Among 10 crystals of space group P6_3/mmc that contain oxygen, we look for one whose band gap comes to 3.15 eV, allowing 0.10 eV either way. We calculate the band gap with LDA in FLEUR MaX-R8.1, one crystal at a time. The crystal structures used here were relaxed beforehand with a different method, PBE.

Before we start, it helps to look at the known mean atomic mass of each candidate, listed below.

```
candidate  mean atomic mass (u)
GaAgO2                       52
GaInO2                       54
In2Cd2O5                     59
Mg2In2O5                     40
LiGaO2                       27
GaCuO2                       41
MgO                          20
ScInO3                       42
YScO3                        36
Zn2In2O5                     49
```

Let us use what is already known about crystals of space group P6_3/mmc that contain oxygen. For these crystals, earlier results show that a higher mean atomic mass mostly comes with a smaller band gap, and this helps us decide which candidate to try.

1. The first candidate is LiGaO2. Its band gap comes out as 2.55 eV.
2. Too low, so next comes MgO with a lower mean atomic mass of 20 u, giving 3.17 eV.

This lies close enough to 3.15 eV, so the search ends with this crystal after two runs.